### Setting the volume per atom of LuH2 (fluorite) by means of biaxial strain in the (001) plane

At which biaxial strain in the (001) plane does the volume per atom of LuH2 (fluorite) come to 10.472 Å³, within 0.010 Å³? The search answers this with r2SCAN calculations in the unnamed code. Calculations are available only at 0, +0.75, +1.5 and +2.25 %.

The search starts at +2.25 %. The result is 10.652 Å³. A result that is too high calls for a change of setting. The change is chosen because stretching a crystal usually gives it more volume. +1.5 % is taken next. It yields 10.558 Å³. A linear estimate gives about +0.81 %. The run is made at +0.75 %, as close as the settings allow. The result is 10.465 Å³. This value is close enough to the target. The search is complete.